The question is at which share of Mg replaced by Zn the refractive index of MgO (rock salt) reaches 2.237, within 0.030. Calculations with PBE in Quantum ESPRESSO answer it. The permitted settings are 0, 25, 50, 75 and 100 %. Runs at other settings are not possible.

Run one is at 50 %. It gives 2.082. This is too low. One run does not show which way to go. A second run at 75 % gives 2.218. The tolerance is met. The search is complete after two runs.